It was to be determined which of 10 films with (100) faces that contain tin has a surface energy of 0.66 J/m² within 0.02 J/m². Candidates were calculated one after the other using UPET 0.3.1 at the PET-OMat-S level. The candidates are listed below together with their mean nearest-neighbour distance, taken from earlier calculations.

```
candidate        crystal structure    film  mean nearest-neighbour distance (Å)
PdPtSn8(100)                  C222  13.1 Å                               2.7483
Sn4PbSe5(100)               I4/mmm   6.3 Å                               2.8790
BaSrTiSnO6(100)                I-4   8.5 Å                               2.0719
Ge3SnPb2(100)                I-4m2   6.7 Å                               2.7828
CoAgSn2(100)                Pmn2_1   3.9 Å                               2.4796
Si4Ge2SnC3(100)              I-4m2   5.2 Å                               1.9938
ZnNiSn8(100)                  C222   6.5 Å                               2.7294
BaAu2Sn2(100)               P4/nmm   7.1 Å                               2.9365
AgAuPdSn(100)               Pmn2_1   4.7 Å                               2.8371
CuAgAu2Sn2(100)               Immm   8.0 Å                               2.7161
```

Since, for films with (100) faces that contain tin, a larger mean nearest-neighbour distance has mostly been accompanied by a lower surface energy in earlier results, candidates are chosen with this in view.

The calculations began with PdPtSn8(100), whose surface energy came out as 0.63 J/m².

A result below the target was obtained, so CuAgAu2Sn2(100) was selected, having a smaller mean nearest-neighbour distance of 2.7161 Å. The calculation gave 0.67 J/m².

This crystal is therefore the one that was sought, and the search is ended.